This record follows a search for the biaxial strain in the (001) plane that brings the maximum atomic spin moment of Ta2NbVS8 (Pmmm) to 0.36 μB, within 0.03 μB. All runs used PBEsol in GPAW 26.7.0. Calculations are available only at the following settings: -3, -2, -1 and 0 %.

We start at 0 %, which gives 0.81 μB. The first run was made at an extreme setting, and the result was above the target. Only one side of the range is left to try. With −2 % the value is 0.35 μB.

This is within the tolerance, so the search stops here. Interpolation between the runs places an exact 0.36 μB at about −1.96 %.